The target is an elastic constant C44 of 310.48 GPa, within 1.00 GPa. The candidates are 9 crystals of space group P-43m. One candidate at a time is calculated with PBE+D3(BJ) in CP2K.

The mean nearest-neighbour distance of every candidate is known from earlier calculations. It is listed below.

```json
[
  {"candidate": "B4PN3", "mean nearest-neighbour distance (Å)": 1.6610},
  {"candidate": "Al4AsP3", "mean nearest-neighbour distance (Å)": 2.3783},
  {"candidate": "Al4As3P", "mean nearest-neighbour distance (Å)": 2.4120},
  {"candidate": "GePb4C3", "mean nearest-neighbour distance (Å)": 2.4188},
  {"candidate": "Al4SbP3", "mean nearest-neighbour distance (Å)": 2.4142},
  {"candidate": "GeSn4C3", "mean nearest-neighbour distance (Å)": 2.2996},
  {"candidate": "Ga4As3P", "mean nearest-neighbour distance (Å)": 2.4165},
  {"candidate": "In4SbP3", "mean nearest-neighbour distance (Å)": 2.6097},
  {"candidate": "Al4Sb3As", "mean nearest-neighbour distance (Å)": 2.5644}
]
```

This search draws on earlier results for crystals of space group P-43m. In those, the elastic constant C44 was mostly lower when the mean nearest-neighbour distance was larger. The next candidate is chosen accordingly. For Al4AsP3, the first candidate, the elastic constant C44 is 61.43 GPa. The target is higher. Hence B4PN3 is tried, whose mean nearest-neighbour distance is smaller at 1.6610 Å. Its value is 310.63 GPa. This result meets the target of 310.48 GPa. The search ends with this crystal.